We sought the share of Ti replaced by Ta at which the lattice parameter c of Ti2ZnSi (Pmmm) reaches 5.48 Å, within 0.01 Å, using AM05 calculations in SIESTA. Runs can be carried out only at 0, 25, 50, 75 and 100 %, with no intermediate settings.

At 50 %, the initial run returns 5.51 Å. With the value above the target and only one point available, we added a run at 100 %, which yields 5.59 Å. A straight line through the last two runs reaches the target at about 31 %. The nearest available setting is 25 %, which gives 5.48 Å. This agrees with the target of 5.48 Å within the tolerance, and the search therefore ends here.